**Matching a wanted Young's modulus within crystals of space group P4mm that contain phosphorus**

This search looks among 12 crystals of space group P4mm that contain phosphorus for one whose Young's modulus equals 65.67 GPa, within 3.00 GPa. Candidates are calculated one after the other with PET-OMat-S in UPET. Earlier calculations provide the volume per atom for every candidate, as shown in the following table.

```
candidate   volume per atom (Å³)
Mn2Cu2AsP                  13.07
Ba2Pd4Bi3P                 26.29
Li4Mn4As3P                 14.58
Ba2Pd4As3P                 22.37
Cr2Cu2AsP                  13.15
BaPd2AsP                   21.96
Hf2Ge2PI                   20.08
Hf2Si2PI                   19.46
WMoP2O10                   12.09
Co2Cu2AsP                  12.30
Ba2Pd4Si3P                 20.21
Ba2Pd4Sb3P                 24.99
```

Previous results for crystals of space group P4mm that contain phosphorus point to a common trend, in which candidates with a larger volume per atom mostly have a lower Young's modulus. This trend is used to pick the next candidate.

The first candidate is Hf2Si2PI, with a calculated Young's modulus of 126.81 GPa.

To bring the value down, the next candidate should have a larger volume per atom. The choice is Ba2Pd4Bi3P, at 26.29 Å³, which gives 52.81 GPa.

The last two results, joined by a straight line, meet the target at a volume per atom of about 25.10 Å³. Of the remaining crystals, Ba2Pd4Sb3P (24.99 Å³) is closest. It gives 56.74 GPa.

By a straight line through the two latest results, the target lies near a volume per atom of 22.04 Å³. So next is BaPd2AsP, at 21.96 Å³: 67.84 GPa.

This crystal is the one that was looked for, so the search ends here.